How the minimum direct gap of KF (rock salt) depends on thickness of a film with (001) faces: status of the search

I am looking for the thickness of a film with (001) faces at which the minimum direct gap of KF (rock salt) comes to 6.076 eV (within 0.003 eV), using SCAN in VASP 6.6.1. The starting point was a set of structures relaxed earlier with PBEsol. Runs are possible only at 5.3, 10.6, 15.9 and 21.2 Å, so the answer has to come from these settings.

At 15.9 Å I get 6.069 eV. That is too low, but from one run I cannot yet say which way the setting should change. A second run at 5.3 Å gives 5.929 eV. The last step went the wrong way, so I went to 21.2 Å on the other side. It gives 6.076 eV. This is within the tolerance, so I stopped the search after three runs.